Goal: a band gap of 4.35 eV, within 0.20 eV, among 9 crystals of space group P3. Method: PBE in CP2K 2026.2, applied to one candidate after another. The mean atomic mass is available for all candidates:

| candidate | mean atomic mass (u) |
|---|---|
| BaLi2MgAsPO8 | 29.24 |
| ZrHf2W3N6 | 90.31 |
| HfSi2GeO8 | 36.27 |
| ZrSiGe2O8 | 32.71 |
| Zn6Te4SeS | 84.48 |
| TiSi3O8 | 21.68 |
| HfSi2SnO8 | 40.11 |
| Pd6SiGe2 | 90.21 |
| Li2MgPbAsPO8 | 34.23 |

For crystals of space group P3, mean atomic mass and band gap tend to move in opposite directions. A higher mean atomic mass mostly means a smaller band gap. This trend steers the search. We calculate Li2MgPbAsPO8 first. Its band gap is 4.01 eV. The result is too low. BaLi2MgAsPO8 has a lower mean atomic mass, namely 29.24 u. It comes out at 4.00 eV. The rule of thumb does not hold for BaLi2MgAsPO8. Its result moved away from the target. Clearly, the mean atomic mass is not the only factor. We are below the target. We pick a crystal with a lower mean atomic mass. That is TiSi3O8, with 21.68 u, and it gives 4.23 eV. The target was 4.35 eV. This crystal meets it, so the search stops here.